Search among crystals of three elements for a target density

The question was which of 11 crystals of three elements has a density of 7.84 g/cm³, within 0.10 g/cm³. We calculated the density for one candidate at a time with PBE+D3(BJ) in VASP.

Each candidate's mean atomic mass was available before the search:

\begin{tabular}{lrr}
\hline
candidate & structure & mean atomic mass (u) \\
\hline
Al2SbAs & Pmc2\_1 & 62.66 \\
Sn2TeSe3 & C2/m & 100.32 \\
Zr5Se9S & P3m1 & 79.93 \\
AuSO3 & P2\_1/m & 55.41 \\
Ga3InSe4 & Pm & 79.98 \\
NaBBr4 & Cmcm & 58.90 \\
GaInS2 & P6\_3mc & 62.17 \\
AuTeI & P2\_1/c & 150.49 \\
MgIn2Se4 & I-42d & 81.40 \\
InB7N8 & Amm2 & 18.91 \\
NbSbCl8 & Cmmm & 49.83 \\
\hline
\end{tabular}

Earlier results for crystals of three elements showed that those with a higher mean atomic mass mostly have a higher density. This guided the choice of candidates. For Sn2TeSe3, the first candidate, the result was 6.19 g/cm³. Too low. The next candidate, AuTeI, had a higher mean atomic mass of 150.49 u and came out at 7.89 g/cm³. This was the crystal we were looking for, so the search ended after two runs.